**Finding the pressure that gives SrZr3O6 (R32) a chosen density**

The question here is which pressure brings the density of SrZr3O6 (R32) to 5.83 g/cm³, with a tolerance of 0.03 g/cm³. The runs were done with PBEsol in VASP. Runs are possible only at the following settings: 0, 5, 10 and 15 GPa.

At 5 GPa, the first result is 6.01 g/cm³.

Because pressure raises the density, a value that is too high calls for 0 GPa next. This run gives 5.83 g/cm³.

The result lies within the tolerance, and the search is done after two runs.